**Strain along [110] under uniaxial stress needed for a given volume per atom in TiN (rock salt)**

Target for TiN (rock salt): volume per atom of 9.270 Å³, tolerance 0.005 Å³. The setting varied is strain along [110] under uniaxial stress. Calculations use PBEsol in Quantum ESPRESSO. The grid of settings is fixed at -1, -0.5, 0, +0.5 and +1 %, so every run has to use one of these.

Starting at 0 %: 9.291 Å³. Current result: too high. Because stretching a crystal usually gives it more volume, -0.5 % is the setting to try next. The run gives 9.268 Å³. The target is met within tolerance after two runs. No further runs. Interpolated setting for exactly 9.270 Å³: about -0.457 %.